For ThCN (C2/m), we look for the biaxial strain in the (100) plane that gives a band gap of 2.0 eV within 0.1 eV. Each run is a calculation with HSE06 in VASP. Before the present calculations, all structures were relaxed with r2SCAN. Runs are available at -2, -1, 0, +1 and +2 % and at no other settings.

Starting at 0 %, the value comes out as 2.4 eV. Too high so far. To find out which way the value moves, we try +2 % and obtain 3.1 eV. According to a straight line through the last two points, the target lies at roughly −1.1 %. At −1 %, the nearest available setting, the value is 2.2 eV. A straight line through the last two runs reaches the target at about −1.7 %. The nearest available setting is −2 %, which gives 2.0 eV. This meets the target: at −2 %, the value is 2.0 eV.

The runs described in this section are listed below in chronological order.

\begin{tabular}{lr}
\hline
strain (\%) & band gap (eV) \\
\hline
0 & 2.4 \\
2 & 3.1 \\
-1 & 2.2 \\
-2 & 2.0 \\
\hline
\end{tabular}